Here we go through 11 crystals that contain boron, calculating the density of one at a time with PW91 in GPAW, until one reaches 11.251 g/cm³ within 0.300 g/cm³.

For guidance, the table below gives the known mean atomic mass of each candidate.

\begin{tabular}{lrr}
\hline
candidate & structure & mean atomic mass (u) \\
\hline
BP & zinc blende & 21 \\
TiB2 & P6/mmm & 23 \\
BAs & zinc blende & 43 \\
LuAu2B2C & I4/mmm & 100 \\
InBAs2 & P3m1 & 69 \\
MnB2 & P6/mmm & 26 \\
AlBAs2 & P3m1 & 47 \\
AlBPN & P3m1 & 21 \\
AlBAs2 & R3m & 47 \\
BN & zinc blende & 12 \\
ZrB2 & P6/mmm & 38 \\
\hline
\end{tabular}

The choice is guided by a trend seen in earlier results for crystals that contain boron: a higher mean atomic mass mostly means a higher density.

1. First we calculate BN and obtain 3.469 g/cm³.
2. The result is below the target. Next is InBAs2, with a higher mean atomic mass of 69 u, which gives 5.438 g/cm³.
3. That falls short. A crystal with a higher mean atomic mass is next, namely LuAu2B2C at 100 u, giving 11.989 g/cm³.

To sum up the search: to reach 11.251 g/cm³, the wanted crystal would need a mean atomic mass somewhere between 69 u and 100 u. This follows from the rule we used and from the results we already have. Among the candidates not yet tried, none has a mean atomic mass in that range, so we end the search here. The best we reached was 11.989 g/cm³, for LuAu2B2C.